# Matching a required lattice parameter a of CdPd5As (P4/mmm) through the share of Pd replaced by Zn

Using PET-MAD-S 1.6 in UPET 0.3.1, we searched for the share of Pd replaced by Zn at which the lattice parameter a of CdPd5As (P4/mmm) came to 4.010 Å, within 0.001 Å. For this question, the available settings were 0, 5, 10 and 20 %, and each run used one of these values.

A first run was made at 20 %. It gave 4.023 Å.

With the first result too high at the outermost setting, only one direction was left to search. I then ran 5 %, and it gave 4.010 Å. This was within the tolerance of the target, so the search ended.